**Finding the pressure that gives InCu (R-3m) a desired volume per atom**

For InCu (R-3m), the pressure is sought at which its volume per atom comes to 14.84 Å³, within 0.10 Å³, by means of PET-MAD-S 1.6 calculations performed with UPET. Calculations are available only at 0, 5, 10, 15 and 20 GPa, so the answer can be given only in terms of these settings.

Starting at 5 GPa, the first run returns 16.61 Å³. The value obtained so far is too high, and since pressure lowers the volume per atom, the next run was placed at 10 GPa, which gave 15.90 Å³. The change went the right way without going far enough, so a run further along, at 20 GPa, follows. It gives 14.87 Å³. With this value inside the tolerance, the search is complete, having taken three runs in total.